YAl2InN4 (P3m1): adjusting share of In replaced by Sc to reach a wanted density

The aim here is a density of 4.73 g/cm³ for YAl2InN4 (P3m1), accurate to 0.05 g/cm³, and the setting to vary is the share of In replaced by Sc. All runs use PBE in GPAW. The calculations are limited to a fixed set of settings, namely 0, 33.3, 66.7 and 100 %, and no values in between are available.

Starting at 100 %, we find 3.76 g/cm³.

The first run used a setting at one end of the available range, and its value came out too low. Only settings on one side remain, so the next run uses 33.3 %. It gives 4.40 g/cm³.

Since the change went the right way but not far enough, the next run is at 0 %. It gives 4.71 g/cm³.

That meets the tolerance, and we can stop after three runs.